Target: a volume per atom of 12.3 Å³ within 0.2 Å³. Candidates: 16 crystals of space group R3. Calculations: MACE-MPA-0, MACE 0.3.16, one at a time. Candidates and their known mean atomic mass:

| candidate | mean atomic mass (u) |
|---|---|
| Nb2GeO6 | 39.38 |
| Li2ZrWO6 | 38.49 |
| Hf2ZnHgO6 | 71.89 |
| LaSc2GaO6 | 39.45 |
| TiCoNiSnO6 | 38.02 |
| MgCdGe2O6 | 37.80 |
| NiPt3Si4 | 94.53 |
| Na3NbH6O7 | 16.47 |
| Zn2CdO3 | 48.53 |
| La5ScO9 | 58.90 |
| BaAl2SnO6 | 40.60 |
| Ni4Si3Sn | 54.72 |
| YAlO3 | 32.78 |
| Li2TaPO6 | 32.18 |
| ScMn2BiO6 | 45.98 |
| LiNiP3O9 | 21.61 |

Earlier results for crystals of space group R3 show that those with a higher mean atomic mass mostly have a larger volume per atom. This guides the choice among the candidates.

For MgCdGe2O6, the first candidate, the volume per atom is 10.9 Å³. The result falls short of the target. Next: Zn2CdO3, whose mean atomic mass is higher (48.53 u). Result: 13.8 Å³. Linear estimate from the last two results: mean atomic mass about 42.98 u. Closest remaining candidate: BaAl2SnO6, at 40.60 u. Result: 11.8 Å³. Below the target, so the choice moves to a higher mean atomic mass. ScMn2BiO6 (45.98 u) gives 12.3 Å³. ScMn2BiO6 meets the target with 12.3 Å³, after four runs.